Among 14 crystals of space group R-3m that contain tungsten, I searched for one whose density equals 18.5 g/cm³ to within 0.5 g/cm³, using PBE calculations in the unnamed code, one candidate at a time.

I used the already known mean atomic masses of the candidates, collected in the following table.

| candidate | mean atomic mass (u) |
|---|---|
| ZrWN2 | 75.77 |
| TaWC2 | 97.20 |
| TaW4 | 183.26 |
| Ti4W | 75.06 |
| W2Cl | 134.38 |
| WF3 | 60.21 |
| CdW2 | 160.03 |
| PtW2 | 187.59 |
| PtW5Te | 177.41 |
| W2O | 127.89 |
| Ti3W2 | 102.26 |
| W3Si2 | 121.54 |
| AlW | 105.41 |
| WSe4 | 99.94 |

Among crystals of space group R-3m that contain tungsten, a higher mean atomic mass has mostly gone with a higher density in earlier results, and I chose candidates accordingly.

For the first candidate, TaWC2, the calculation gives 14.9 g/cm³.

To raise the result, I turned to W2O, which has a higher mean atomic mass of 127.89 u. Its result is 16.5 g/cm³.

A linear estimate from the last two points gives a mean atomic mass of about 166.25 u, so I chose CdW2, whose mean atomic mass of 160.03 u is the nearest among the remaining candidates. This gives 14.1 g/cm³.

This does not follow the rule of thumb: CdW2 lies further from the target. The mean atomic mass alone therefore does not decide the result, and I continued. To raise the result, I turned to PtW2, which has a higher mean atomic mass of 187.59 u. Its result is 19.0 g/cm³.

The search therefore ends here, with this crystal as the one sought.